The target is an effective electron mass of 0.61 mₑ, within 0.02 mₑ, among 15 crystals that contain antimony. Calculations with vdW-DF-C09 in SIESTA were done for one candidate at a time.

The following table shows the band gap of each candidate, which was obtained in earlier calculations.

```
candidate          band gap (eV)
InSb3S6 (R3m)               0.31
TaSbO5 (Pm)                 0.59
ScGe2SbS5 (P3m1)            0.63
Ga6SbAsP4 (C222)            0.71
CdSb2 (Pna2_1)              0.66
InBSbP (R3m)                0.55
LiSbSeO (R3m)               1.34
ScSb3Te5Se (Pm)             0.47
GaSb3Te2S4 (Cm)             0.35
Li2TaSbO6 (R-3)             2.62
K4AgAuSbAs (Cm)             1.15
ScGe2SbTe5 (P3m1)           0.35
Ge2Sb2Te4S (R3m)            0.32
Na2NbSbO6 (R-3)             2.14
Li2VSbO6 (R-3)              1.57
```

Among crystals that contain antimony, previous results show that the effective electron mass is mostly larger where the band gap is larger, so the choice was guided by the band gap. First, LiSbSeO was calculated, and the result is 0.37 mₑ. The value is below the target, so the next candidate has a larger band gap. This is Na2NbSbO6 (2.14 eV), which gives 0.48 mₑ. As this is too low, a crystal with a larger band gap was needed, and Li2TaSbO6, at 2.62 eV, gives 0.62 mₑ. As this falls within the tolerance, this crystal is the one sought, and no further crystals were examined.